The question here is at which biaxial strain in the (001) plane the in-plane stress of CuO (P4_2/mmc) reaches -2.545 GPa, within 0.500 GPa. I answered it with WC calculations in SIESTA. The set of possible settings is -2.4, -1.2, +1.2 and +2.4 %, and no others can be run.

The search begins at +2.4 %. Here the result is 4.394 GPa. So far the result is too high. Since more stretching needs more tensile stress, the next setting should be -1.2 %. The run with -1.2 % gives -2.494 GPa. The result matches -2.545 GPa within the tolerance. So the search stops after two runs.